The task is to find, among 10 crystals that contain yttrium, one whose elastic constant C44 is 138 GPa within 5 GPa. The elastic constant C44 comes from PET-MAD-S 1.6 calculations in UPET, run for one candidate at a time.

The volume per atom of each candidate is already known from earlier calculations:

| candidate | volume per atom (Å³) |
|---|---|
| LaYCF (R-3m) | 18.072 |
| YAl2N3 (P-3m1) | 10.321 |
| YHfRu2 (P4/mmm) | 18.330 |
| Y2In5N7 (R-3m) | 13.088 |
| YPb2 (P6/mmm) | 29.052 |
| NaYS2 (R-3m) | 22.711 |
| YSc2Al2N5 (R-3m) | 10.699 |
| YPd2Si2 (I4/mmm) | 16.923 |
| Y3CuN (Pm-3m) | 21.247 |
| LaYMgOs (F-43m) | 23.494 |

The choice follows a trend seen in earlier results for crystals that contain yttrium: those with a larger volume per atom mostly have a lower elastic constant C44.

Starting with YPb2, the calculated elastic constant C44 is 11 GPa. The result is below the target, so I moved to a crystal with a smaller volume per atom, namely Y2In5N7 at 13.088 Å³. It gives 83 GPa. Since the value falls short, a candidate with a smaller volume per atom comes next. That is YAl2N3 (10.321 Å³), which gives 138 GPa. That result is within the tolerance of the target, so this is the crystal the search was after.